Finding the biaxial strain in the (001) plane that gives MnCoNiPt (Pmmm) a chosen density of states near the Fermi level

Our task is to find the biaxial strain in the (001) plane at which MnCoNiPt (Pmmm) has a density of states near the Fermi level of 1.104 states/eV per atom, within 0.002 states/eV per atom. Calculations with PBE, run in VASP 6.6.1, will answer it. We can carry out runs at 0, +1.5, +3 and +4.5 % and at no other settings.

The first run, at 0 %, gives 1.225 states/eV per atom. Starting at an end of the range gave a value that was too high. That leaves a single direction to search in, and the next choice is +1.5 %. It yields 1.148 states/eV per atom. A linear estimate from the last two runs puts the target near +2.4 %. The nearest setting we can use is +3 %, and it gives 1.110 states/eV per atom. Right direction, not far enough. At +4.5 %, one step further, the result is 1.104 states/eV per atom. The search is finished, since this value is close enough to 1.104 states/eV per atom. It took four runs.